Question: at what biaxial strain in the (0001) plane is the mean nearest-neighbour distance of CrMoN2 (P-3m1) equal to 2.0892 Å, within 0.0010 Å? Method: MACE-MPA-0 calculations with MACE. Only the settings -1, 0, +1 and +2 % are available for runs.

A first run at -1 % gives 2.0819 Å. So far the result is too low. We know that stretching a crystal usually moves its atoms apart, so we move to 0 % and get 2.0885 Å. This meets the target within the tolerance, and the search ends.